## Finding the thickness of a film with (110) faces that gives Mg2ZnCdO4 (P4mm) a target ionisation energy

We want to find the thickness of a film with (110) faces at which Mg2ZnCdO4 (P4mm) has an ionisation energy of 4.87 eV, to within 0.02 eV, using PBEsol in Quantum ESPRESSO. The settings open to us are 4.4, 6.6, 8.8 and 11 Å, and no runs are possible in between.

Starting from 11 Å, the result is 4.67 eV. Since the extreme setting we began with gave a value that was too low, the search could only proceed in one direction. Running 6.6 Å next gave 4.87 eV. This lies within the tolerance of the target, so the search ends here, after two runs.